This search addresses the strain along [001] under uniaxial stress at which LaRu4P12 (Im-3) attains a uniaxial stress of −2.58 GPa (tolerance 0.30 GPa), using UPET at the PET-MAD-S 1.6 level. The search was confined to the discrete settings -1, -0.5, +0.5 and +1 %.

The search is started at +0.5 %, where 1.29 GPa is obtained. −1 % was tried next, because the value so far was too high and more stretching needs more tensile stress. It gave −2.57 GPa. The result falls within the tolerance, and the search was terminated at this point.